## Solution: the shear strain between [001] and [110] needed for a given maximum zone-centre phonon frequency without LO shift of PbSe (rock salt)

We look for the shear strain between [001] and [110] that brings the maximum zone-centre phonon frequency without LO shift of PbSe (rock salt) to 38 cm⁻¹, allowing a deviation of 1 cm⁻¹. Each run uses HSE06 in the unnamed plane-wave code. We are restricted to runs at 0, +1.8, +3.6 and +5.4 %.

A first run is made at 0 %, and it gives 28 cm⁻¹. Next comes +1.8 %, which gives 35 cm⁻¹. It is chosen because the first run, made at the extreme setting, gave a value that was too low, so only settings on the opposite side are left to try. Since the last step helped but fell short, the next run goes further, to +3.6 %, and gives 40 cm⁻¹. The settings +1.8 % and +3.6 % are neighbours, and the target of 38 cm⁻¹ lies between their results, but neither result is within the tolerance. The closer of the two is +3.6 %, with 40 cm⁻¹. A straight line between the two results reaches the target at about +2.9 %.